Among 9 crystals of space group Pmm2 that contain oxygen, which one has a shear modulus of 66 GPa? The tolerance is 2 GPa. Candidates are calculated one after another with SevenNet-l3i5 in SevenNet. Earlier calculations give the mean nearest-neighbour distance for every candidate. The following table lists them.

| candidate | mean nearest-neighbour distance (Å) |
|---|---|
| BaSrZr2O6 | 2.2390 |
| TaAlPb2O6 | 2.1078 |
| BaSrTiSnO6 | 2.1336 |
| CaTi2PbO6 | 1.9741 |
| Mg3Cd3Cu2O8 | 2.0870 |
| BaSrZrTiO6 | 2.1269 |
| BaZr2SnO6 | 2.1753 |
| Zr3NbO8 | 2.0803 |
| Sr2ZrHfO6 | 2.1907 |

Among crystals of space group Pmm2 that contain oxygen, a larger mean nearest-neighbour distance mostly goes with a higher shear modulus. The search uses this rule to choose the next candidate. First, BaSrZr2O6 is calculated. The result is 74 GPa. This is too high. A crystal with a smaller mean nearest-neighbour distance is next: Sr2ZrHfO6, with 2.1907 Å. It gives 65 GPa. The tolerance is met by this crystal. The search took two runs in total.